## Target Fermi velocity for VMn (CsCl type): scan of biaxial strain in the (001) plane

The Fermi velocity of VMn (CsCl type) is to reach 5.94 ×10⁵ m/s within 0.01 ×10⁵ m/s. The biaxial strain in the (001) plane needed is found by calculations with PBEsol in Quantum ESPRESSO. Calculations can be run at -3, -2, -1 and 0 % and at no other settings.

Run 1 at −3 %: 5.42 ×10⁵ m/s. The first run used the extreme setting, and its value was too low, so only settings on one side remain. Next is −2 %, giving 5.74 ×10⁵ m/s. A straight line through the last two results points to about −1.4 %. The nearest setting, −1 %, gives 5.92 ×10⁵ m/s. Right direction, not far enough. Next 0 %: 5.95 ×10⁵ m/s. That matches 5.94 ×10⁵ m/s within tolerance, and the search stops here, after four runs. Interpolation between runs puts exactly 5.94 ×10⁵ m/s at about −0.33 %.

Below are all runs, in the order they were made.

```
strain (%)  mean Fermi velocity (×10⁵ m/s)
−3                                    5.42
−2                                    5.74
−1                                    5.92
0                                     5.95
```